**Matching a target strain normal to the plane in La2ScInO6 (P2_1/c) by varying the biaxial strain in the (001) plane**

For La2ScInO6 (P2_1/c), the aim is a strain normal to the plane of -2.2 % within 0.2 %. The biaxial strain in the (001) plane is varied, and each setting is calculated with MACE-MPA-0 in MACE 0.3.16. Only the settings -2.4, -1.2, +1.2 and +2.4 % were available for the runs.

Starting at +1.2 %, we obtain -1.2 %. Because a crystal that is stretched in a plane usually gets thinner across it, a result that is too high tells us which side of the range to try next. We therefore choose +2.4 % and obtain -2.2 %. Since this matches the target of -2.2 % within the tolerance, no further runs are needed.